The aim is to find, among 13 crystals that contain palladium, one with a degree of spin polarisation near the Fermi level of 73.4 % (tolerance 2.0 %). Each candidate is calculated in turn with PBEsol in Quantum ESPRESSO 7.5. Earlier calculations give the following volumes per atom for the candidates:

```
candidate           volume per atom (Å³)
Ni2PdPt (C2/m)                    12.861
Co2Pd (I4/mcm)                    13.178
Co3Pd3Sb2 (P4mm)                  14.058
SrFePdGe2 (I-4m2)                 18.564
Ni7Pd (P2/m)                      10.999
CoNiPd2 (Pmmm)                    12.670
CrPdSb2 (P-3m1)                   19.961
Ni2Pd (Immm)                      11.928
MnFe3CoPd3 (P-4m2)                12.920
Co2PdPt (C2/m)                    12.914
FePd3 (P4/mmm)                    13.948
CoPdPt (Imm2)                     13.551
Ni3PdPt4 (P4mm)                   13.330
```

The choice is guided by earlier results for crystals that contain palladium, where a larger volume per atom mostly came with a lower degree of spin polarisation near the Fermi level. I started with Ni2PdPt. Result: 70.5 %. The result is too low. CoNiPd2, whose volume per atom is 12.670 Å³ and so smaller, gives 72.1 %. This crystal meets the target within the tolerance. Total: two runs.